Searching among crystals of three elements for a chosen density

This section searches 9 crystals of three elements for one with a density of 5.22 g/cm³, to within 0.07 g/cm³. Candidates are calculated one at a time with PBEsol in the unnamed code.

The table below lists the candidates together with their mean atomic mass, which is already known.

```json
[
  {"candidate": "In2Si2O7", "structure": "C2/m", "mean atomic mass (u)": 36.2},
  {"candidate": "SnSeS", "structure": "P3m1", "mean atomic mass (u)": 76.6},
  {"candidate": "CdTiO3", "structure": "R-3", "mean atomic mass (u)": 41.7},
  {"candidate": "CsGeCl3", "structure": "R3m", "mean atomic mass (u)": 62.4},
  {"candidate": "CrAgSe2", "structure": "R3m", "mean atomic mass (u)": 79.5},
  {"candidate": "BaZrO3", "structure": "I4/mcm", "mean atomic mass (u)": 55.3},
  {"candidate": "KNbO3", "structure": "P4mm", "mean atomic mass (u)": 36.0},
  {"candidate": "Ga3Au10Sn3", "structure": "P1", "mean atomic mass (u)": 158.4},
  {"candidate": "NaVSe2", "structure": "R-3m", "mean atomic mass (u)": 58.0}
]
```

The choice was guided by a trend seen in earlier results for crystals of three elements, namely that a higher mean atomic mass mostly comes with a higher density.

The first calculation is made for NaVSe2 and gives 4.75 g/cm³. This is too low, so a crystal with a higher mean atomic mass is tried next: CsGeCl3, whose mean atomic mass is 62.4 u. It gives 3.47 g/cm³. Against the rule of thumb, CsGeCl3 lies further from the target than the previous candidate. Evidently the mean atomic mass is not all that counts, and further candidates are considered. With the result too low, CrAgSe2 is chosen next for its higher mean atomic mass of 79.5 u. It gives 6.53 g/cm³. By a linear estimate from the last two runs, the target lies at a mean atomic mass of about 72.2 u. The calculation for the nearest remaining candidate, SnSeS with 76.6 u, gives 5.17 g/cm³. Since this lies within the tolerance, the crystal in question is the one sought, and the search stops after four runs.